The task is to find out at which pressure the volume per atom of ScGaN2 (P4/mmm) equals 10.183 Å³, within 0.030 Å³, using calculations with PBEsol in GPAW. We can only run the calculations at the following settings: 0, 3, 6 and 12 GPa. Values in between are not available.

The calculation at 0 GPa comes first and gives 10.474 Å³. Our result is too high, so we need to move the setting. We know that pressure lowers the volume per atom. That points us to 3 GPa, which gives 10.332 Å³.

The linear estimate from the last two runs is about 6.1 GPa. The closest setting we can use is 6 GPa, which gives 10.200 Å³. Good, that lies within the tolerance of the target value. The search ends here.